Locating the biaxial strain in the (100) plane at which ZrHfGe2O8 (P2) attains a given in-plane stress

A series of PBEsol calculations in ABINIT was undertaken to establish the biaxial strain in the (100) plane at which the in-plane stress of ZrHfGe2O8 (P2) lies within 0.20 GPa of 0.94 GPa. Only the settings -1, -0.5, +0.5 and +1 % are open to calculation in the present work.

The initial run was made at −1 % and produced −2.10 GPa. It is established that more stretching needs more tensile stress. Given that the value so far is too low, the next setting to examine is +0.5 %, and its result is 1.04 GPa.

The search is therefore complete, having required two runs in total. If the runs are interpolated, 0.94 GPa exactly is expected at approximately +0.452 %.